**Tuning the volume per atom of GaInAsP (Pmm2) by biaxial strain in the (001) plane**

At which biaxial strain in the (001) plane does the volume per atom of GaInAsP (Pmm2) reach 24.583 Å³, within 0.040 Å³? PBE calculations in VASP are used to find out. The accessible settings are limited to -1.5, -0.75, 0, +0.75 and +1.5 %.

The search begins at 0 %, with a result of 25.010 Å³. The search moves to −1.5 %, because the value is too high and stretching a crystal usually gives it more volume. The result there is 24.603 Å³. This is within the tolerance, so the search ends after two runs.